# Setting the lattice parameter a of K2SnI6 (P2_1/c) by share of K replaced by Rb

At which share of K replaced by Rb does the lattice parameter a of K2SnI6 (P2_1/c) reach 8.1225 Å, within 0.0060 Å? Calculations with r2SCAN in VASP 6.6.1 are used to find out. The available settings are limited to 0, 25, 50, 75 and 100 %.

First up is 100 %, giving 8.1540 Å.

Run one used an extreme setting, and its value was too high. That leaves settings on one side only, and 75 % comes next, giving 8.1404 Å.

A straight line through the last two runs reaches the target at about 42 %. The nearest available setting is 50 %, which gives 8.1260 Å.

Close enough to 8.1225 Å, so no further runs are needed.

All of the runs above appear in the following table, in order of execution.

| share replaced (%) | a (Å) |
|---|---|
| 100 | 8.1540 |
| 75 | 8.1404 |
| 50 | 8.1260 |